At which biaxial strain in the (001) plane does the minimum direct gap of Ba3HfTi2O9 (P4mm) come to 2.383 eV, within 0.010 eV? This is found out here by a series of calculations with PBE, carried out in GPAW. For this question, the settings at which runs can be carried out are -3.6, -2.4, -1.2 and 0 %, and no others.

First, the calculation is run at 0 %, giving 2.057 eV.

The search was started at an extreme setting, and the result came out too low. Only one direction is left open. With -1.2 %, the next run yields 2.234 eV.

From the last two runs, a straight line gives about -2.2 % for the target. The closest available setting, -2.4 %, is chosen, and 2.358 eV is found.

The direction of the last step was correct, but a larger change is needed. The calculation is therefore repeated at -3.6 %, and 2.389 eV is found.

The result is close enough to the target, 2.383 eV, and no further runs are needed. In total, four runs were made.

A complete list of the runs, in the order in which they were made, is given below.

| strain (%) | minimum direct gap (eV) |
|---|---|
| 0 | 2.057 |
| -1.2 | 2.234 |
| -2.4 | 2.358 |
| -3.6 | 2.389 |